We look for the pressure that gives ScAs (rock salt) a mean nearest-neighbour distance of 2.6289 Å, within 0.0060 Å, using r2SCAN calculations in VASP 6.6.1. The available runs cover 0, 5, 10 and 15 GPa and nothing in between.

The first run, at 0 GPa, gives 2.7406 Å. So far the result is too high, and pressure usually brings the atoms closer together. That points the search toward 10 GPa, where the value becomes 2.6585 Å. Drawing a straight line through the last two points puts the target near 13.6 GPa. The closest setting we can use is 15 GPa, and it yields 2.6267 Å. This result falls inside the tolerance, and the search stops here.